The question was which of these 13 crystals that contain gallium has a Debye temperature of 256.0 K, give or take 10.0 K. I ran the candidates one by one with PET-MAD-S 1.6 in UPET. Earlier calculations give the mean nearest-neighbour distance for each candidate:

```
candidate             mean nearest-neighbour distance (Å)
Ga3In2Sb5 (Imm2)                                   2.6923
AlGaIn2SbAs3 (Pm)                                  2.5390
Ga3In3Sb5P (Pm)                                    2.6256
Sc2Ga2InN5 (R-3m)                                  2.1859
Ga5BP6 (Cm)                                        2.1946
Ga3AsN2 (Imm2)                                     2.0466
GaIn2As3 (Imm2)                                    2.5204
Ga2In4Sb3As3 (C2)                                  2.5860
AlGa2P2N (Cm)                                      2.0833
AlGaW2B2 (Amm2)                                    2.1657
Ga2Au (antifluorite)                               2.6380
Al2GaSb2P (Cm)                                     2.4777
Al2Ga3InAsN5 (P3)                                  1.9900
```

I chose by mean nearest-neighbour distance. In earlier results for crystals that contain gallium, crystals with a larger mean nearest-neighbour distance mostly have a lower Debye temperature. The first candidate was Ga3In2Sb5. Its Debye temperature came out at 222.8 K. The result was below the target. So I went to a smaller mean nearest-neighbour distance and chose Ga2Au (2.6380 Å). That gave 175.2 K. With Ga2Au the result moved the wrong way. So mean nearest-neighbour distance isn't the only factor. I continued from there. As the result falls short of the target, the search turns to a crystal with a smaller mean nearest-neighbour distance, namely GaIn2As3 (2.5204 Å), and obtains 259.6 K. This one fits, so I stopped here.